Which of these 11 crystals of space group I-4m2 has a minimum direct gap of 2.3 eV, within 0.1 eV? Each candidate is calculated in turn, with TASK in VASP. The crystal structures were relaxed beforehand with a different method, r2SCAN.

The mean atomic mass is known for all of them. It is listed below.

| candidate | mean atomic mass (u) |
|---|---|
| HfTiSi2S8 | 45 |
| Al3SbAs2 | 59 |
| In2BP3 | 56 |
| NbAlO4 | 31 |
| B7P2N5 | 15 |
| SiGe5 | 65 |
| AlGa2In2As5 | 77 |
| GaIn2Sb3 | 111 |
| AlGa4N5 | 38 |
| AlGa4P5 | 46 |
| NbInO4 | 45 |

Among crystals of space group I-4m2, earlier results link the two properties. When the mean atomic mass is higher, the minimum direct gap is mostly smaller. The choice follows this.

1. The first candidate is NbAlO4. Its minimum direct gap comes out at 2.7 eV.
2. Since the result is too high, the next candidate has a higher mean atomic mass. This is AlGa4N5, with 38 u. Its result: 3.2 eV.
3. With AlGa4N5 the result got worse, not better. So the mean atomic mass is not the whole story. The search continues. Since the result is too high, the next candidate has a higher mean atomic mass. This is Al3SbAs2, with 59 u. Its result: 2.3 eV.

The tolerance is met, so this is the crystal we wanted.